At which biaxial strain in the (010) plane does the minimum direct gap of NaLi2F3 (P2/m) reach 7.248 eV, within 0.010 eV? We answer this with LDA calculations in FLEUR. The underlying crystal structures were obtained by relaxation with PBEsol. Calculations are available only at -1, -0.5, 0, +0.5 and +1 %.

A first calculation at 0 % yields 7.361 eV. This is too high, and one run does not show the direction, so a second run follows at +0.5 %. It gives 7.292 eV. A linear estimate from the last two runs points to about +0.82 %. We run the nearest setting, +1 %, and obtain 7.222 eV. Between the adjacent settings +0.5 % and +1 %, the result crosses the target of 7.248 eV without either falling within tolerance. +1 % is closest, with 7.222 eV. Linear interpolation gives about +0.81 %.